## Ga5As3N2 (C2): finding the share of As replaced by Sb that gives a chosen density

For Ga5As3N2 (C2), the density depends on the share of As replaced by Sb. Runs with MACE-MPA-0 in MACE are used to find where it equals 5.46 g/cm³, within 0.02 g/cm³. The available runs are limited to 0, 33.3, 66.7 and 100 %.

Starting at 66.7 %, we obtain 5.76 g/cm³. This is too high. One run does not show which way to go, so a second run follows at 33.3 %. It gives 5.62 g/cm³.

The value moved toward the target without reaching it. We therefore go on to 0 %, which yields 5.45 g/cm³. The result falls within the tolerance around the target. The search is complete after three runs. By interpolation, a value of precisely 5.46 g/cm³ corresponds to about 2.0 %.